Finding the share of As replaced by P that gives ScAs (rock salt) a target lattice parameter a

Here the goal is a lattice parameter a of 5.334 Å for ScAs (rock salt), to within 0.008 Å, by adjusting the share of As replaced by P. I did the calculations with PET-OMAD-S in UPET 0.3.1. The only settings I can do runs at are 0, 25, 50, 75 and 100 %.

At 0 % the first calculation gives 5.412 Å. With the first run placed at one end of the range of settings and its result too high, all remaining candidates lie on a single side. Among them, 50 % comes next, and it gives 5.336 Å. That is within the tolerance, so I stopped there.